## Finding the thickness of a film with (100) faces that sets the mean nearest-neighbour distance of Si3Pb2C5 (C2)

The mean nearest-neighbour distance of Si3Pb2C5 (C2) should come to 1.921 Å, give or take 0.003 Å. We vary the thickness of a film with (100) faces and compute the mean nearest-neighbour distance with PBE in VASP. We can only run the calculations at 3.7, 7.5, 11.2 and 15 Å.

First run: 7.5 Å, giving 1.885 Å. The value is too low, but the direction is not yet known. A second run at 3.7 Å gives 1.872 Å.

That moved away from the target. The next run is on the other side, at 15 Å. It gives 1.932 Å. At 7.5 Å and 15 Å the value is on opposite sides of the target. A run at 11.2 Å gives 1.920 Å. That matches 1.921 Å within the tolerance, and the search is done.

Here are all the runs, in the order they were carried out.

```
thickness (Å)  mean nearest-neighbour distance (Å)
7.5                                          1.885
3.7                                          1.872
15                                           1.932
11.2                                         1.920
```